This brief looks for the pressure at which Ti (hcp) has a density of 4.74 g/cm³, to within 0.04 g/cm³. The calculations use PBE and are run with the unnamed plane-wave code. For reference, the available settings are -2, -1, 0, 0.9, 2.1, 4.5, 9, 15, 22.5 and 30 GPa, and no others.

Starting at 0 GPa, the calculation gives 4.57 g/cm³. The current value is too low. From physics, pressure raises the density, so the search steps to 15 GPa. This gives 5.10 g/cm³. A straight line through the last two runs reaches the target at about 4.81 GPa. The nearest available setting is 4.5 GPa, which gives 4.75 g/cm³. The search is complete: 4.5 GPa gives 4.75 g/cm³, within the tolerance.